## Biaxial strain in its plane as a handle on the ionisation energy of GeSe (single layer)

We look for the biaxial strain in its plane that gives GeSe (single layer) an ionisation energy of 4.70 eV, within 0.04 eV, using HSE06 calculations in VASP 6.6.1. Before these calculations, the structures had been relaxed with another method, PBEsol. You may choose from -1.5, 0, +1.5 and +3 %, and no other settings are possible.

Starting at 0 %, the result is 4.48 eV. With the result below the target and only one run done, the direction is unclear. A run at +3 % gives 4.98 eV. From a linear estimate based on the last two runs, the target lies near +1.3 %. The closest setting we can use is +1.5 %, giving 4.73 eV. With this, the result is within the tolerance and we stop after three runs.

Below, each run appears in the order it was made.

```
strain (%)  ionisation energy (eV)
0                             4.48
3                             4.98
1.5                           4.73
```